Searching crystals that contain cadmium for a target minimum direct gap

We look for a minimum direct gap of 0.941 eV, within 0.070 eV, among 9 crystals that contain cadmium. One crystal is calculated at a time. The method is LDA (VWN), and the program is FLEUR MaX-R8.1. Before these calculations, all structures had been relaxed with PBEsol.

The mean atomic masses of all candidates are known in advance. They are shown below.

| candidate | structure | mean atomic mass (u) |
|---|---|---|
| Zn3CdS4 | P-43m | 54.6 |
| CdCl2 | Pnnm | 61.1 |
| Ta2Cd2O7 | Fd-3m | 63.5 |
| CdPbTe2 | P-4m2 | 143.7 |
| CdS | wurtzite | 72.2 |
| MgZnCdO3 | P3m1 | 41.7 |
| ZnCd2Se3 | P3m1 | 87.9 |
| ZnCd3Se4 | P-43m | 89.8 |
| MgCd2Se3 | P3m1 | 81.0 |

For crystals that contain cadmium, earlier data link mean atomic mass and minimum direct gap in opposite directions. A higher mean atomic mass mostly comes with a smaller minimum direct gap. The search follows this link.

Candidate one is ZnCd2Se3. Its calculated minimum direct gap is 0.399 eV.

This is too low. So a crystal with a lower mean atomic mass is next: CdS, with 72.2 u. It gives 0.939 eV.

This matches the target of 0.941 eV within the tolerance. The search ends with this crystal.